At which number of layers does the minimum direct gap of GaTe (R3m) reach 1.98 eV, within 0.05 eV? Calculations with PBE+D3(BJ) in GPAW answer this. Runs are possible only at 1, 2, 3 and 4 layers.

The search begins with a run at 2 layers, which gives 1.30 eV. The value is below the target. The direction is not yet known, so a second run follows at 4 layers. It gives 0.86 eV.

The last step went the wrong way. The next run is at 1 layer, on the other side. It gives 1.95 eV. This falls within the tolerance of the target value, 1.98 eV. The search ends after three runs.

The table gives each run in the sequence in which it was done.

```
layers  minimum direct gap (eV)
2                          1.30
4                          0.86
1                          1.95
```